The target is a Fermi velocity of 9.616 ×10⁵ m/s for AlAg (R-3m), to within 0.009 ×10⁵ m/s. Runs with PW91 in FLEUR MaX-R8.1 at different values of the strain along [1-100] under uniaxial stress are used to locate it. These calculations start from structures that had previously been relaxed with PBEsol. The available settings for this search are -3, -2, -1 and 0 %, so the answer has to be taken from these alone.

At 0 %, the starting point, the result is 9.441 ×10⁵ m/s. The starting setting was at one end of the range, and the value it produced is too low. This leaves only settings on one side to try. We therefore continue with -2 %, which yields 9.519 ×10⁵ m/s. Going further in the same direction, to -3 %, gives 9.614 ×10⁵ m/s. The search is therefore complete after three runs.